The task is to find which of 12 films that contain magnesium has an ionisation energy of 6.49 eV, within 0.07 eV. We calculate the ionisation energy for one candidate at a time with HSE06@PBE in GPAW 26.7.0. We did not relax the structures with the same method. They had already been relaxed with PBEsol. The table below lists the band gap of each candidate, taken from earlier calculations.

```
candidate         crystal structure                    film  band gap (eV)
MgPbSeS(11-20)                  R3m                   4.0 Å            3.3
MgZn2Te3(11-20)                P3m1                   8.7 Å            2.8
MgPbO2(100)                  P4/nmm                   6.0 Å            2.6
MgCd2Te3(010)                  Imm2                  20.6 Å            2.2
Mg2ZnS3(11-20)                P-3m1                   3.6 Å            3.0
MgCd2HgSe4(010)                  Cm                   6.4 Å            2.3
MgSiO3(001)                    C2/c                   9.8 Å            4.9
MgZnHgTe3(11-20)               P3m1                   6.7 Å            2.3
MgSnO3(0001)                    R-3                   4.7 Å            4.7
MgS(001)                  rock salt                   5.2 Å            4.3
Mg3Zn2O5(110)                     –  7 Å, Zn at the surface            2.6
MgGeO3(001)                    C2/m                  18.7 Å            4.4
```

The choice is guided by what earlier results show for films that contain magnesium: where the band gap is larger, the ionisation energy is mostly higher as well. First we calculate MgPbO2(100) and get 5.47 eV. We are below the target. The next crystal, MgS(001), has a larger band gap (4.3 eV) and gives 6.45 eV. This is the one we were looking for, found after two runs.